Which strain along [0001] under uniaxial stress brings the uniaxial stress of Mg2SnF6 (P-62m) to -0.420 GPa? We accept results within 0.080 GPa. Each run is done with GPAW at the LDA level. Runs can be done at -1, -0.5, +0.5 and +1 % and nowhere else. Any answer has to come from one of these settings.

Starting point: +1 %. This gives 0.873 GPa. The last result is too high. The relevant physics is that more stretching needs more tensile stress. +0.5 % lies on the side this suggests. Its result is 0.445 GPa. A straight line through the last two points hits the target near -0.51 %. Running at -0.5 %, the closest setting, gives -0.392 GPa. That is within the tolerance of the target. The search ends here.